Which of the 8 crystals that contain nickel has a minimum direct gap of 0.90 eV, to within 0.03 eV? Calculations with PW91 in SIESTA answer this, taking one candidate at a time. Structures: relaxed with PBEsol prior to these calculations.

The mean atomic mass of each candidate is already known and is listed below.

\begin{tabular}{lr}
\hline
candidate & mean atomic mass (u) \\
\hline
BaNi2As2O8 (R-3) & 41 \\
Hf2NiPtSn2 (R3m) & 141 \\
BaNi2Sb2O8 (R-3) & 48 \\
BaNi2N2O8 (R-3) & 32 \\
BaNi2P2O8 (R-3) & 34 \\
HfNiSi (half-Heusler) & 88 \\
BaV2Ni2O8 (R-3) & 37 \\
VCoNiSi3 (R3m) & 42 \\
\hline
\end{tabular}

The choice is guided by earlier results for crystals that contain nickel, in which a higher mean atomic mass was mostly accompanied by a smaller minimum direct gap.

1. The first run, on BaNi2Sb2O8, yields 0.56 eV.
2. The result falls short of the target. The next candidate has a lower mean atomic mass: BaNi2P2O8 (34 u), giving 1.72 eV.
3. From a straight line through the two latest results, the mean atomic mass sought is about 44 u, so VCoNiSi3, whose mean atomic mass of 42 u is nearest among those remaining, is calculated next. It gives 0.88 eV.

The tolerance is met, and this crystal is the one looked for. The search took three runs.